The biaxial strain in the (11-20) plane at which AlGaAsP (R3m) reaches a target minimum direct gap

This section looks at the minimum direct gap of AlGaAsP (R3m). We look for the biaxial strain in the (11-20) plane where it equals 1.13 eV, within 0.01 eV. All runs use WC+SOC in GPAW 26.7.0. The structures used here come from an earlier relaxation with PBEsol. Only the following settings are possible for the runs: -1, -0.5, 0, +0.5 and +1 %.

At 0 %, the first run gives 1.18 eV. The value is too high. With only one run, we do not know which direction helps. We try +1 % next and get 1.07 eV. From the last two runs, a straight line puts the target near +0.45 %. We use +0.5 %, which is nearest. This gives 1.13 eV. With +0.5 % we get 1.13 eV, which meets the target. The search is finished after three runs.

Table of all runs, in the order they were carried out:

```json
[
  {"strain (%)": 0, "minimum direct gap (eV)": 1.18},
  {"strain (%)": 1, "minimum direct gap (eV)": 1.07},
  {"strain (%)": 0.5, "minimum direct gap (eV)": 1.13}
]
```